**Screening crystals of two elements for a target linear thermal expansion coefficient at 300 K**

Which of 12 crystals of two elements has a linear thermal expansion coefficient at 300 K of 29.74 ×10⁻⁶/K, within 1.00 ×10⁻⁶/K? The candidates were calculated one at a time with PBEsol in VASP to answer this. For each candidate, the shear modulus is already known from previous calculations and is shown below.

```
candidate	shear modulus (GPa)
V3Sn (Pm-3n)	11
K2Te (antifluorite)	7
Hf2Ge (I4/mcm)	101
LiF (rock salt)	54
Ir3Ru (Cu3Au type)	252
CaHg2 (P6/mmm)	21
V3Pt (Pm-3n)	106
LiTl (CsCl type)	19
ScPd (CsCl type)	42
YAl (CsCl type)	39
BaPt2 (cubic Laves)	49
TiTc (CsCl type)	84
```

Among crystals of two elements, a higher shear modulus has mostly gone along with a smaller linear thermal expansion coefficient at 300 K in earlier results, which served as a guide in this search. The search begins with LiTl, which gives a linear thermal expansion coefficient at 300 K of 34.75 ×10⁻⁶/K. To bring the value down, the search moves to a higher shear modulus and takes BaPt2 (49 GPa), which gives 11.23 ×10⁻⁶/K. A linear estimate from the two latest results places the target near a shear modulus of 25 GPa, so CaHg2, whose shear modulus of 21 GPa is the closest among those remaining, is next. It gives 29.94 ×10⁻⁶/K. The value is close enough to 29.74 ×10⁻⁶/K to identify this crystal as the one sought, after three runs.